### Electron affinity of InS (P6_3/mmc) as a function of number of layers

Using SIESTA with vdW-DF-C09, we search for the number of layers that brings the electron affinity of InS (P6_3/mmc) to 4.386 eV within 0.020 eV. Calculations are available only at 1, 2, 3 and 4 layers.

The run at 4 layers returns 4.802 eV.
The first run, at an extreme setting, gave a value too high, so only settings on one side remain. 2 layers is next and gives 4.636 eV.
Continuing beyond the last setting to 1 layer gives 4.380 eV.
This is within tolerance, and the search ends.